**Ta3Nb2VAs3P3 (C2): finding the strain along [001] under uniaxial stress for a given mean nearest-neighbour distance**

For Ta3Nb2VAs3P3 (C2), which strain along [001] under uniaxial stress gives a mean nearest-neighbour distance of 2.527 Å, within 0.001 Å? Each run is an r2SCAN calculation in VASP. Only the following settings are available: 0, +1.5, +3 and +4.5 %.

The search begins at 0 %, with a result of 2.524 Å. Because stretching a crystal usually moves its atoms apart and the current value is too low, the next setting to try is +3 %. This yields 2.533 Å. A straight line through the last two runs reaches the target at about +1.0 %. The nearest available setting is +1.5 %. It gives 2.529 Å. The target of 2.527 Å sits between two neighbouring settings, 0 % and +1.5 %. Neither result is within the tolerance. The best available choice is +1.5 %, which gives 2.529 Å. A linear estimate places the target at about +0.9 %.

All runs are collected below. They appear in the order in which they were made.

| strain (%) | mean nearest-neighbour distance (Å) |
|---|---|
| 0 | 2.524 |
| 3 | 2.533 |
| 1.5 | 2.529 |